At which pressure does the mean nearest-neighbour distance of K2TeCl6 (Fm-3m) reach 2.7291 Å, within 0.0030 Å? This is answered with PBEsol calculations in Quantum ESPRESSO. The available settings are limited to 0, 1, 2 and 4 GPa.

First run, at 0 GPa: 2.7688 Å.

The value is too high. Since pressure usually brings the atoms closer together, the next setting is 2 GPa, which gives 2.7279 Å.

The result lies within tolerance. Total: two runs.